Pressure needed to reach a target volume per atom for BN (zinc blende)

Goal: find the pressure at which BN (zinc blende) has a volume per atom of 5.62 Å³ within 0.01 Å³, using LDA calculations in the unnamed plane-wave code. Sampling is restricted to 0, 2.1, 4.5 and 9 GPa, with nothing in between.

First run: 2.1 GPa, giving 5.71 Å³. So far the result is too high. Because pressure lowers the volume per atom, the search turns to 4.5 GPa. The run there gives 5.68 Å³. From the last two results, a straight line suggests roughly 9.3 GPa. The nearest choice is 9 GPa, which gives 5.62 Å³. This falls within the tolerance, so the search for 5.62 Å³ ends with three runs.

All runs described above are listed below in the order in which they were made.

```
pressure (GPa),volume per atom (Å³)
2.1,5.71
4.5,5.68
9,5.62
```